Al2Ga2Sb3As (R3m): setting the density by changing the biaxial strain in the (11-20) plane

At which biaxial strain in the (11-20) plane does the density of Al2Ga2Sb3As (R3m) reach 4.649 g/cm³, within 0.005 g/cm³? Calculations with PBE in VASP answer this. Only the values -0.5, 0, +0.5 and +1 % can be sampled in the calculations.

The search begins at +0.5 %, which gives 4.584 g/cm³. The value is too low at this point. We moved to -0.5 %, since stretching a crystal usually lowers its density. The new value is 4.649 g/cm³. At -0.5 %, the value is 4.649 g/cm³. This meets the target of 4.649 g/cm³. The search took two runs.